**Formation energy across crystals that contain sulfur: a screening study**

This search covers 11 crystals that contain sulfur, and the aim is a formation energy of −1.35 eV/atom within 0.03 eV/atom. Candidates are calculated one by one with PET-MAD-S 1.6+D3(BJ) in UPET. Already known for all candidates, the mean atomic mass is listed below.

```
candidate            mean atomic mass (u)
Mo4Se5S3 (P3m1)                     72.90
W2TeS3 (P-6m2)                      98.58
Cu2SiS3 (Cmc2_1)                    41.89
Na2S (antifluorite)                 26.01
SiS2 (Ibam)                         30.74
Ga4Se3S (P3m1)                      68.48
As2SeSI2 (Pmn2_1)                   85.78
Sn4Te3SeS4 (P3m1)                   88.74
Ga2SeS (P6_3mc)                     62.62
Zn3SeS2 (R3)                        56.54
ZrSnS4 (Imma)                       56.36
```

Guiding the choice is a trend seen in earlier results for crystals that contain sulfur, where a higher mean atomic mass mostly goes with a higher formation energy.

Starting with Cu2SiS3, the calculation gives −0.61 eV/atom. This is too high, so a crystal with a lower mean atomic mass is next: Na2S, with 26.01 u. It gives −1.36 eV/atom. Its value matches the target of −1.35 eV/atom within the tolerance, so the search ends here.